Using MACE-MPA-0 in MACE 0.3.16, the biaxial strain in the (001) plane was adjusted from run to run to bring the strain normal to the plane of LaFe2P2 (I4/mmm) to 3.1 %, within 0.3 %. The available settings are limited to -1.6, -0.8, +0.8 and +1.6 %.

Starting at -0.8 %, the value obtained is 1.4 %. The current value is too low, and a crystal that is stretched in a plane usually gets thinner across it. The search therefore continued with -1.6 %, which produced 3.0 %. The value is accepted, being within the tolerance, and the search ends.